The task is to find the biaxial strain in the (100) plane at which SiGeC14 (Imm2) has a band gap of 1.71 eV, to within 0.02 eV. Each run uses PBE in VASP 6.6.1. Runs can only be done at -0.75, 0, +0.75 and +1.5 %. Nothing in between is available.

Starting at 0 %, the calculation returns 1.55 eV. With the value too low and no trend from one run, the next calculation at −0.75 % gives 1.70 eV. This lies within the tolerance, and the search ends.